On the biaxial strain in the (0001) plane required for a given density of Zr2TiC (P6_3/mmc)

The question is at which biaxial strain in the (0001) plane the density of Zr2TiC (P6_3/mmc) reaches 5.730 g/cm³, within 0.010 g/cm³. I approached it with PET-OMat-S calculations in UPET 0.3.1. It should be said that the calculations are restricted to -1.6, -0.8, 0, +0.8 and +1.6 %.

At 0 %, the calculation gives 5.769 g/cm³. At this point the result is too high. It is known that stretching a crystal usually lowers its density, so the search moves to +0.8 %. This gives 5.699 g/cm³. This concludes the search without success. The results for 0 % and +0.8 % lie on either side of the target of 5.730 g/cm³, and no setting exists between them, but both miss the tolerance. Closest is +0.8 %, which gives 5.699 g/cm³. Linear interpolation puts the target at approximately +0.45 %.